Which of these 11 sheets that contain tantalum has an energy above the bulk of 0.619 J/m², within 0.006 J/m²? We calculate the energy above the bulk with PBE+D3(BJ) in VASP 6.6.1, one candidate at a time.

For each candidate, the layer spacing is known from previous calculations. We list these values first.

```
candidate       form  layer spacing (Å)
Hf3TaSe7S   2 layers              6.072
Ta2ReMoS8   2 layers              5.969
TaIrTe4     2 layers              6.519
TaNbTe2Se2  2 layers              6.631
HfTaSn2S8   2 layers              5.781
Hf3TaSe8    2 layers              6.102
Ta2PdS6     2 layers              5.740
TaSnSe4     3 layers              5.936
TaWSe2S2    2 layers              6.246
Ta2ZnS4     2 layers             12.051
TaVTe4      2 layers              6.574
```

Among sheets that contain tantalum, a larger layer spacing has mostly gone with a higher energy above the bulk in earlier results. This tells us where to look first. We begin with Ta2ReMoS8, which gives 0.583 J/m². Too low. We therefore choose TaNbTe2Se2, with a larger layer spacing of 6.631 Å, and obtain 0.646 J/m². A linear estimate from the last two results points to a layer spacing near 6.347 Å. The closest remaining candidate is TaWSe2S2 (6.246 Å), which gives 0.603 J/m². Drawing a straight line through the two latest results, we expect the target at a layer spacing of about 6.389 Å. We take TaIrTe4, at 6.519 Å, and obtain 0.620 J/m². This crystal meets the target of 0.619 J/m² within the tolerance, so it is the one we were looking for. The search took four runs.